The aim is to find the pressure at which Lu2Ge2O5 (P-3m1) has a lattice parameter c of 12.24 Å (tolerance 0.03 Å). Calculations were run with r2SCAN in the unnamed code. The available settings are limited to 0, 1.5, 3, 4.5 and 6 GPa.

A first calculation at 0 GPa returns 12.96 Å. The current value is too high, and pressure usually shortens the lattice parameters. The search therefore continued with 3 GPa, which produced 12.44 Å. The last two runs, joined by a straight line, point to about 4.2 GPa. Taking the nearest available setting, 4.5 GPa, gives 12.30 Å. Still short of the target, though heading the right way. Continuing to 6 GPa gives 12.23 Å. That lies close enough to 12.24 Å, and the search stops after four runs. For exactly 12.24 Å, interpolation between runs gives a setting of about 5.79 GPa.